The search is among 11 crystals of space group C2/m. The target is a Young's modulus of 257.2 GPa, within 9.0 GPa. Calculations are made singly, with SevenNet-l3i5+D3(BJ) in SevenNet 0.13.0. Values of mean nearest-neighbour distance from earlier calculations are available for all candidates. They are shown here.

| candidate | mean nearest-neighbour distance (Å) |
|---|---|
| Hg3Bi2S2Cl8 | 2.612 |
| WMoTeSe3 | 2.565 |
| SiSn3O8 | 1.909 |
| Cd3Bi2S2Cl8 | 2.620 |
| In4GeO8 | 2.020 |
| LaTaPb2O6 | 2.141 |
| YSc2In2N5 | 2.270 |
| Sb2Te2Se | 2.933 |
| Zn3Bi2S2Cl8 | 2.564 |
| Hg3Sb2S2Cl8 | 2.521 |
| Sb2TeSe4 | 2.715 |

It has been found for crystals of space group C2/m that, where the mean nearest-neighbour distance is larger, the Young's modulus is mostly lower. This guides the search. The first candidate is WMoTeSe3. Its Young's modulus comes out as 54.3 GPa. The result is too low. A smaller mean nearest-neighbour distance is therefore sought. In4GeO8 is chosen (2.020 Å), and it gives 99.7 GPa. This is too low. So a crystal with a smaller mean nearest-neighbour distance is taken next: SiSn3O8, with 1.909 Å. It gives 262.8 GPa. With this crystal, the search is complete after three runs.